I looked for a crystal among 11 crystals that contain lanthanum with a formation energy of −3.51 eV/atom, within 0.10 eV/atom, calculating the formation energy for one candidate at a time with PBEsol in VASP 6.6.1. The table below gives the mean nearest-neighbour distance of every candidate, taken from earlier calculations.

<table>
<tr><th>candidate</th><th>structure</th><th>mean nearest-neighbour distance (Å)</th></tr>
<tr><td>LaZn2</td><td>cubic Laves</td><td>2.93</td></tr>
<tr><td>LaNbSn2O6</td><td>R-3</td><td>2.10</td></tr>
<tr><td>LaRuSi</td><td>P6_3/mmc</td><td>2.65</td></tr>
<tr><td>LaLuO3</td><td>P6_3/mmc</td><td>2.21</td></tr>
<tr><td>LaY2Cd3</td><td>P-3m1</td><td>3.19</td></tr>
<tr><td>CsLaTaFeO6</td><td>F-43m</td><td>2.17</td></tr>
<tr><td>LaY2NbO7</td><td>Cmcm</td><td>2.09</td></tr>
<tr><td>La2ScAlN4</td><td>R3m</td><td>2.34</td></tr>
<tr><td>Ba2LaTaO6</td><td>P4/mmm</td><td>2.26</td></tr>
<tr><td>La2FeP2Se</td><td>P-6m2</td><td>2.56</td></tr>
<tr><td>LaAl6</td><td>P4/nbm</td><td>2.68</td></tr>
</table>

Among crystals that contain lanthanum, a larger mean nearest-neighbour distance has mostly gone with a higher formation energy in earlier results, and I chose candidates accordingly. For the first candidate, La2ScAlN4, the calculation gives −1.28 eV/atom. Because this is too high, I picked LaY2NbO7 next, with a smaller mean nearest-neighbour distance (2.09 Å). The calculation yields −3.47 eV/atom. The calculation for LaY2NbO7 gives −3.47 eV/atom, which meets the target of −3.51 eV/atom.